The search covers 10 crystals that contain magnesium and seeks an elastic constant C11 of 167 GPa, within 4 GPa. The elastic constant C11 of each candidate is calculated separately with PET-OMat-S in UPET.

For each candidate, the volume per atom is known from earlier calculations and is given below.

\begin{tabular}{lrr}
\hline
candidate & structure & volume per atom (Å³) \\
\hline
MgCu3O4 & P3m1 & 11.8 \\
Mg5SeS4 & R3m & 23.8 \\
LaMgAlAu & F-43m & 23.1 \\
Mg2Re2O7 & Fd-3m & 11.8 \\
MgS & rock salt & 17.8 \\
SrMgTeSe & R3m & 28.9 \\
MgCd4S5 & I-4m2 & 25.5 \\
Mg6TeS5 & P3m1 & 24.7 \\
GdMgHgPt & F-43m & 21.5 \\
LiMgPd2 & Heusler & 14.9 \\
\hline
\end{tabular}

Among crystals that contain magnesium, a larger volume per atom mostly goes with a smaller value of elastic constant C11, according to earlier results. The search makes use of this.

For Mg6TeS5, the first candidate, the calculation gives 74 GPa. The result lies below the target. The search therefore moves to LiMgPd2, whose volume per atom is smaller at 14.9 Å³, and obtains 112 GPa. Too low a value calls for a smaller volume per atom, so MgCu3O4 (11.8 Å³) follows. It gives 170 GPa. This crystal fulfils the condition, which concludes the search.